# Finding the pressure that gives ZrTaCu2 (P4mm) the wanted lattice parameter c

We want the pressure at which ZrTaCu2 (P4mm) has a lattice parameter c of 9.45 Å, give or take 0.01 Å. I used PBEsol in VASP 6.6.1 to find it. Any run would have to use one of 0, 2, 4 and 6 GPa.

At 6 GPa, the first result is 9.38 Å.

Right now the value is too low. Since pressure usually shortens the lattice parameters, I moved to 4 GPa. The value there is 9.41 Å.

A linear estimate through the last two runs points to about 1.3 GPa. 2 GPa is the nearest setting available, and it gives 9.45 Å.

That is within the tolerance, so the search stops here.